For SiGe5AsP5 (sheet), we need the share of P replaced by S at which its distance to the site's neighbours comes to 2.312 Å within 0.008 Å. We find it with PET-OMAD-S runs in UPET. The available settings are 0, 6.67, 10 and 20 %, and runs are limited to these.

A first run at 10 % returns 2.338 Å. That is too high, and one run does not show which way to go, so a second run follows at 6.67 %. It gives 2.336 Å. Still short of the target, though in the right direction, we continue to 0 % and get 2.316 Å. That is close enough to the target of 2.312 Å, and the search stops here.